The question in this part is which of 9 films with (001) faces has an ionisation energy of 8.289 eV, within 0.200 eV, where the ionisation energy is calculated for one candidate at a time with PBE0@PBE in GPAW 26.7.0. For the structures, I used geometries that had been relaxed earlier with PBEsol. From earlier calculations, the band gap is available for every candidate, as shown in the following table.

<table>
<tr><th>candidate</th><th>crystal structure</th><th>film</th><th>band gap (eV)</th></tr>
<tr><td>SnF2(001)</td><td>P4_12_12</td><td>8.2 Å</td><td>5.3</td></tr>
<tr><td>MgGeO3(001)</td><td>C2/c</td><td>5.1 Å</td><td>5.4</td></tr>
<tr><td>KAgSiO3(001)</td><td>C2/c</td><td>5.0 Å</td><td>4.8</td></tr>
<tr><td>SrF2(001)</td><td>Pnma</td><td>3.7 Å</td><td>9.8</td></tr>
<tr><td>Si3Ge(001)</td><td>P2/m</td><td>20.1 Å, H-capped</td><td>1.8</td></tr>
<tr><td>ZrO2(001)</td><td>Pnma</td><td>9.7 Å</td><td>6.1</td></tr>
<tr><td>Si5Se2O8(001)</td><td>–</td><td>9 Å, Se at the surface</td><td>4.3</td></tr>
<tr><td>YNbO4(001)</td><td>P2_1</td><td>15.8 Å</td><td>4.5</td></tr>
<tr><td>SnO2(001)</td><td>–</td><td>8 Å, Sn at the surface</td><td>2.9</td></tr>
</table>

Among films with (001) faces, previous results suggest that when the band gap is larger, the ionisation energy is mostly higher too, so this relation was used to select candidates. The first calculation was done for ZrO2(001), and the result is 9.062 eV. As this is too high, a crystal with a smaller band gap was needed, so SnF2(001) (band gap of 5.3 eV) came next and gave 6.777 eV. A straight line through the last two results puts the target at a band gap of about 5.8 eV. Of the remaining candidates, MgGeO3(001) comes closest with 5.4 eV, and it gives 8.134 eV. Since this result lies within the tolerance, this crystal is the one being looked for, and the search was complete after three runs.